## Search for a given band gap among crystals that contain aluminium

Among 11 crystals that contain aluminium, the one sought has a band gap of 6.3 eV, allowing 0.2 eV. Its band gap is obtained candidate by candidate with LDA in the unnamed code. Below, the candidates appear with their mean atomic mass, which is known in advance.

| candidate | mean atomic mass (u) |
|---|---|
| Al2O3 (R-3) | 20 |
| Ga3AlN4 (P-43m) | 37 |
| Al2O3 (Cm) | 20 |
| Al2O3 (Pnnm) | 20 |
| Al2Cu (antifluorite) | 39 |
| TiAl2 (Cmmm) | 34 |
| AlCu3 (Cu3Au type) | 54 |
| Ti3Al5 (P4/mmm) | 35 |
| AlNi3 (Fm-3m) | 51 |
| Al2Ru (Fddd) | 52 |
| Al3InSb4 (Cm) | 85 |

Within crystals that contain aluminium, earlier results link a higher mean atomic mass to a smaller band gap in most cases, which guides the choice of candidates.

For AlCu3, the first candidate, the calculation gives 0.0 eV.

The value is below the target. A candidate with a lower mean atomic mass, Al2O3 (R-3) at 20 u, gives 6.2 eV.

The search ends here, since this crystal meets the target of 6.3 eV.